The question addressed here is which of 13 crystals of space group C222 reaches a Young's modulus of 344 GPa, allowing a deviation of 10 GPa. Candidates were calculated singly with PBEsol in the unnamed plane-wave code.

Earlier calculations provide the formation energy for every candidate, as given in the following table.

```
candidate    formation energy (eV/atom)
TiNb2Si6                          -0.67
Ti2VSi4Ge2                        -0.55
TaV2Ge6                           -0.27
W2MoSi6                           -0.45
Ti2VGe6                           -0.44
V2Zn3Al3                          -0.08
Al5InP6                           -0.51
Ga2InSb3                          -0.09
Zn3CdAs8                          -0.05
Nb2VSi6                           -0.62
Ti2TaSi4Ge2                       -0.57
Ti2NbSi4Ge2                       -0.60
PdPtSn8                           -0.32
```

Among crystals of space group C222, a higher formation energy has in earlier results mostly gone together with a lower Young's modulus, and the search makes use of this.

The search begins with Ti2VSi4Ge2, which gives 302 GPa.

To raise the result, a candidate with a lower formation energy is needed. Nb2VSi6, at -0.62 eV/atom, gives 351 GPa.

The result falls within the tolerance, so this crystal is the one that was looked for, and the search ends after two runs.